We search 9 crystals that contain indium for one with a mean nearest-neighbour distance of 2.764 Å to within 0.020 Å, running PW91 calculations in SIESTA one candidate at a time.

Below, each candidate is listed with its mean atomic mass, which we already know.

| candidate | structure | mean atomic mass (u) |
|---|---|---|
| TaInO2 | P-6m2 | 81.94 |
| InCuPd2 | P-6m2 | 97.80 |
| Sc3InB | Pm-3m | 52.10 |
| Ga3In2As5 | R3m | 81.34 |
| Al3In2Sb4P | R3m | 82.86 |
| In2SeN | R-3m | 80.65 |
| GaIn3As3P | R3m | 83.74 |
| ScInO3 | C2/m | 41.55 |
| In2AsP | R-3m | 83.88 |

In earlier results for crystals that contain indium, mean atomic mass and mean nearest-neighbour distance mostly rise together: a higher mean atomic mass tends to mean a larger mean nearest-neighbour distance. For ScInO3, the first candidate, we obtain 2.072 Å. The value falls short, so we look for a higher mean atomic mass. In2AsP has 83.88 u and gives 2.823 Å. A straight line through the last two results puts the target at a mean atomic mass of about 80.55 u. Of the crystals left, In2SeN comes nearest, at 80.65 u, and gives 2.593 Å. With the result below the target, the next choice is GaIn3As3P, which has a higher mean atomic mass of 83.74 u. Its result is 2.596 Å. This search ends without a hit. The guiding rule, together with the four runs made, suggests a mean atomic mass somewhere from 83.74 u to 83.88 u, yet every candidate left to try sits outside that range. The nearest value came from In2AsP, at 2.823 Å.